The question in this section is which of 11 films with (100) faces that contain oxygen has an ionisation energy of 8.13 eV, to within 0.20 eV. The ionisation energy was calculated one candidate at a time with HSE06 in the unnamed plane-wave code.

Earlier calculations give the band gap for every candidate, as shown in the following table.

```
candidate,crystal structure,film,band gap (eV)
Pb3O4(100),Pbam,10.2 Å,2.382
Ca2SnO4(100),Pbam,14.3 Å,3.069
Ga2O3(100),Pbcn,3.7 Å,3.517
Ba2Cu2O3(100),C2/m,19.4 Å,3.216
BiVO4(100),I4_1/amd,11.0 Å,3.810
Sr2ZnCu2S2O2(100),I4/mmm,4.0 Å,1.104
Zn2GaNO2(100),Cmc2_1,9.6 Å,2.888
LaZnPO(100),P4/nmm,10.0 Å,1.682
ZnGeO3(100),Pnma,7.6 Å,3.244
HfO2(100),P2_1/c,15.1 Å,5.332
ScHfTaO6(100),P4_2nm,9.6 Å,5.336
```

For films with (100) faces that contain oxygen, earlier results suggest that a larger band gap usually goes with a higher ionisation energy. This trend helped to decide which candidate to try next.

The calculation for Ca2SnO4(100), the first candidate, gives 6.56 eV. As this is too low, a crystal with a larger band gap was needed, and Ga2O3(100), at 3.517 eV, gives 7.57 eV. Based on a straight line through the last two results, the band gap needed is about 3.765 eV. The closest remaining candidate is BiVO4(100) (3.810 eV), giving 8.18 eV. The result is within the tolerance of the target, which means this is the crystal being looked for. The search took three runs.